**Screening crystals that contain scandium for a chosen band gap**

Among 10 crystals that contain scandium, I searched for one with a band gap within 0.080 eV of 0.519 eV, calculating the candidates one at a time with PBE in FLEUR MaX-R8.1. For the structures I relied on a prior relaxation with PBEsol. Below, each candidate is listed with its known mean atomic mass.

```
candidate,mean atomic mass (u)
Sc3InN (Pm-3m),52.74
Mg2Sc2GaInC4 (I-42m),37.11
ScZrPd4 (F-43m),93.64
ScCoTe (P-43m),77.16
Y2ScGaN4 (P2/m),43.56
ScAlInN3 (C2/m),38.13
Ba2ScNbO6 (P4/mmm),50.85
ScAlInN3 (Cm),38.13
Sc2CdO4 (spinel),38.05
Sc4InN5 (C2/m),36.47
```

I relied on a trend seen in earlier results for crystals that contain scandium: where the mean atomic mass is higher, the band gap mostly falls.

My first calculation was for Sc2CdO4. The result is 2.902 eV.

Too high, so I looked for a higher mean atomic mass and took ScZrPd4 (93.64 u). The result is 0.000 eV.

A straight line through the last two results puts the target at a mean atomic mass of about 83.70 u. Of the remaining candidates, ScCoTe comes nearest, at 77.16 u. It gives 0.000 eV.

Since the result is too low, the next candidate has a lower mean atomic mass. I chose Sc3InN (52.74 u), which gives 0.000 eV.

That is too low, so I turned next to a crystal with a lower mean atomic mass: Y2ScGaN4, whose mean atomic mass is 43.56 u. It gives 0.512 eV.

I therefore take this crystal as the answer to the search, after five runs in total.